The question addressed here is what biaxial strain in the (0001) plane gives Zn4CdS5 (P3m1) a density of 4.363 g/cm³, within 0.010 g/cm³. It is answered by a sequence of SevenNet-l3i5+D3(BJ) calculations in SevenNet 0.13.0. Calculations are available only at the following settings: -2, -1, 0, +1 and +2 %.

The first run, at 0 %, gives 4.310 g/cm³. So far the result is too low. It is known that stretching a crystal usually lowers its density. The search therefore moves to -2 %, which yields 4.423 g/cm³. The straight line defined by the last two runs meets the target at approximately -0.9 %. The next run is therefore made at -1 %, the nearest available setting, giving 4.365 g/cm³. With this result inside the tolerance, the search is complete after three runs.

The following table records every run discussed here, in the sequence of execution.

```
strain (%)  density (g/cm³)
0                     4.310
-2                    4.423
-1                    4.365
```